For AlInO3 (R32), we search for the strain along [1-100] under uniaxial stress that gives a density of 5.983 g/cm³ within 0.005 g/cm³. The calculations use PBEsol in VASP 6.6.1. Calculations are possible at -1.5, 0, +1.5 and +3 % and at no intermediate or further settings.

The first run, at +1.5 %, gives 5.920 g/cm³. The value so far is too low. Since stretching a crystal usually lowers its density, the next run moves to 0 %, which gives 5.952 g/cm³. A linear estimate from the last two runs places the target near −1.5 %. We run at −1.5 %, the closest setting available, and obtain 5.983 g/cm³. With this value inside the tolerance, no further run is needed.